We sought, among 8 crystals of two elements, one with a transverse speed of sound of 2.25 km/s, within 0.05 km/s. The transverse speed of sound was calculated for one candidate at a time, using SevenNet-l3i5 in SevenNet 0.13.0.

As a starting point, the following table gives the volume per atom of each candidate from earlier calculations.

| candidate | volume per atom (Å³) |
|---|---|
| Fe5B2 (C2/c) | 9.61 |
| Co3Pd (Imm2) | 12.31 |
| GePb (wurtzite) | 33.36 |
| CuIr (C2/m) | 14.18 |
| Ti5Se4 (I4/m) | 18.50 |
| Ni4Ir5 (I4/mmm) | 13.09 |
| YS (rock salt) | 21.26 |
| NiRu11 (Pmm2) | 13.79 |

Guided by earlier results for crystals of two elements, candidates were chosen on the basis that a larger volume per atom mostly goes with a lower transverse speed of sound among them.

For Fe5B2, the first candidate, the calculated transverse speed of sound is 3.33 km/s. With the value above the target, we turned to YS, whose volume per atom is larger at 21.26 Å³, giving 2.51 km/s. Being too high, the value calls for a larger volume per atom. For GePb, with 33.36 Å³, the result is 0.77 km/s. With the results in hand and the search rule applied, the wanted crystal is expected to have a volume per atom between 21.26 Å³ and 33.36 Å³. Among the candidates not yet tried, none lies in that range, and the search therefore ends here. The closest value was found for YS, namely 2.51 km/s.